Calculations with PBEsol in the unnamed code determine at which share of Te replaced by S the mean nearest-neighbour distance of SrTe (rock salt) reaches 3.080 Å, to within 0.020 Å. The accessible settings are limited to 0, 25, 50, 75 and 100 %.

A first calculation at 100 % returns 2.985 Å. The opening run, at an extreme setting, gave too low a value. That leaves settings on a single side. Next is 50 %, with a result of 3.162 Å. A straight line through the two latest results meets the target near 73 %, so the next run uses 75 % and gives 3.079 Å. That result meets the target of 3.080 Å within the tolerance. The search stops after three runs.